Which strain along [100] under uniaxial stress brings the maximum zone-centre phonon frequency without LO shift of LiCoF4 (P2_1/c) to 518.0 cm⁻¹, within 0.4 cm⁻¹? Calculations with MACE-MPA-0 in MACE can answer this. Runs are possible at -3, -2, -1 and 0 % and at no other settings.

At −2 %, the calculation gives 524.0 cm⁻¹. Because the result is too high and the trend is not yet known, I ran a second calculation at −3 %. The result was 526.9 cm⁻¹. A straight line through the last two runs reaches the target at about +0.1 %. The nearest available setting is 0 %, which gave 518.2 cm⁻¹. The result is within the tolerance, which ends the search after three runs.

For reference, the table below lists all runs described above, in the order in which they were made.

```
strain (%),"max. phonon at Γ, no LO shift (cm⁻¹)"
-2,524.0
-3,526.9
0,518.2
```